Calculations with PET-OMAD-S in UPET were used to determine at which share of N replaced by As the lattice parameter a of InN (rock salt) came to 5.4587 Å, within 0.0500 Å. The calculations were restricted to the settings 0, 25, 50, 75 and 100 %, and no other values were accessible.

At 100 %, the first run gave 5.6559 Å.

At the outermost setting the value was too high. This left the settings on one side only, and of these 50 % was taken next. It gave 5.2451 Å.

Drawing a straight line through the last two results placed the target near 76 %. The closest setting available was 75 %, and it gave 5.4718 Å.

This was within the tolerance, and the search ended there.